Search among films with (110) faces for a given electron affinity

Of 9 films with (110) faces, the one whose electron affinity equals 2.626 eV to within 0.100 eV is to be identified. Calculations are done singly, with HSE06@PBE using GPAW. The crystal structures were relaxed beforehand with LDA. From previous calculations, the following values of the band gap are known for the candidates.

| candidate | crystal structure | film | band gap (eV) |
|---|---|---|---|
| ZrSiO4(110) | I4_1/amd | 9.3 Å | 6.5 |
| MgZnO2(110) | P4/mmm | 8.4 Å | 3.1 |
| K2Se3(110) | Cmc2_1 | 12.0 Å | 1.7 |
| Si6SbN5O3(110) | – | 14 Å, Sb at the surface | 1.2 |
| SrF2(110) | fluorite | 10.0 Å | 7.5 |
| MgO(110) | rock salt | 8.8 Å | 3.7 |
| LiSi2N3(110) | Cmc2_1 | 9.1 Å | 5.0 |
| Na2S(110) | antifluorite | 6.8 Å | 3.1 |
| MgCd3O4(110) | – | 14 Å, Mg at the surface | 1.5 |

Earlier results for films with (110) faces show that those with a larger band gap mostly have a smaller electron affinity. This trend guides the choice of candidates here.

The search began with SrF2(110). Its electron affinity came out as 0.739 eV. Too low. Following the rule of thumb, MgO(110) was chosen next for its smaller band gap of 3.7 eV, and it gave 2.207 eV. The value lies below the target. The next calculation was for MgZnO2(110), which has a smaller band gap (3.1 eV), and the result was 2.646 eV. With a result of 2.646 eV, MgZnO2(110) lies within the tolerance. In total, three runs were needed.